The aim was to find the biaxial strain in the (001) plane at which the mean nearest-neighbour distance of ScAlN2 (P4/mmm) reached 2.1223 Å, within 0.0020 Å. Calculations with LDA in SIESTA were used to answer this. The set of settings at which runs could be made was restricted to 0, +1.2, +2.4 and +3.6 %.

At +2.4 %, the first run gave 2.1092 Å.

Being too low, the first result alone did not indicate which way to move. A second run at +1.2 % gave 2.1233 Å. This value was accepted as within the tolerance, which ended the search.